For ZrHfTaN3 (P3m1), the question is which pressure gives a density of 12.044 g/cm³, with a tolerance of 0.040 g/cm³. The runs use PBE in the unnamed plane-wave code. Calculations are available only at 0, 5, 10 and 20 GPa.

Starting at 0 GPa, the result is 11.823 g/cm³. So far the value is too low. It is known that pressure raises the density, and this points to 10 GPa as the next setting. The calculation there gives 12.228 g/cm³. By a linear estimate from the last two runs, the target lies at about 5.5 GPa. The closest setting that can be used is 5 GPa, and it gives 12.031 g/cm³. The result is within the tolerance, and with that the search is complete after three runs.